At which share of Se replaced by Te does the volume per atom of Bi2Sb2Se3S3 (R3m) reach 25.847 Å³, within 0.100 Å³? I answer this question with calculations using PBE+D3(BJ) in VASP. Calculations are available only at the following settings: 0, 16.7, 50, 83.3 and 100 %.

At 83.3 %, the starting point, the result is 27.967 Å³.

That is too high, but from one point alone I cannot tell which direction lowers it. I therefore tried 16.7 % and obtained 26.325 Å³.

That step was in the right direction but too short. The next run, further on at 0 %, gives 25.908 Å³.

The result falls within the tolerance, and three runs were enough to reach it.